This section seeks the share of S replaced by Se at which InS (Pnnm) attains a volume per atom of 24.80 Å³, to within 0.10 Å³, using PBEsol as implemented in GPAW 26.7.0. Calculations are available only at 0, 12.5, 50, 75 and 100 %, so the answer can be given only in terms of these settings.

The first run, at 0 %, gives 22.91 Å³. The opening run used a setting at the limit of the range, and its value turned out to be too low. This left only one side of the range open, so the search moved on to 50 %, where the value was 24.27 Å³. A linear estimate from the two latest runs gives about 69 % for the target, and the nearest available setting, 75 %, produces 24.81 Å³. No further calculation is required, as this result already lies within the tolerance.